The target is a band gap of 7.124 eV for Si2N2O (Cmc2_1), to within 0.005 eV. The setting varied is strain along [010] under uniaxial stress, and each run uses PBE0@PBE in GPAW. All structures were first relaxed with PBE. Runs exist for -2.4, -1.2, 0, +1.2 and +2.4 % only.

A first calculation at 0 % returns 7.150 eV.

Since one run cannot show the direction, a second is made at −2.4 % after this high value. It returns 7.187 eV.

A straight line through the last two runs reaches the target at about +1.7 %. The nearest available setting is +1.2 %, which gives 7.123 eV.

That result meets the target of 7.124 eV within the tolerance, so no further runs are needed.